At which thickness of a film with (110) faces does the mean nearest-neighbour distance of SiSe2 (I-42d) come to 2.23 Å, within 0.01 Å? Calculations with PET-OMat-S, run in UPET, are used to answer this. Runs can be performed at the following settings only: 6, 8, 10 and 12.1 Å.

First, 12.1 Å is tried, giving 2.26 Å. An extreme setting was used first and produced a result above the target. Only one side of the range is left to search. 10 Å gave 2.25 Å. Not far enough yet. Continuing in the same direction, the run at 6 Å gives 2.21 Å. Since the target falls between the results at 6 Å and 10 Å, a setting between them, 8 Å, is tried. It gives 2.23 Å. The target of 2.23 Å is met within the tolerance. The search is complete after four runs.